Which pressure gives Fe3Pt (Cu3Au type) a mean nearest-neighbour distance of 2.5995 Å? The tolerance is 0.0030 Å. Runs with MACE-MPA-0 in MACE settle this. Runs are available only at the following settings: 0, 3, 6, 9 and 12 GPa.

Run one is at 0 GPa. It gives 2.6450 Å.

The result up to now is too high. The relevant fact is that pressure usually brings the atoms closer together. This points toward 6 GPa. At 6 GPa the value is 2.6149 Å.

The last two runs define a straight line. It meets the target at about 9.1 GPa. At 9 GPa, the nearest setting, the value is 2.6015 Å.

This value counts as a match for the target of 2.5995 Å. The search ends here.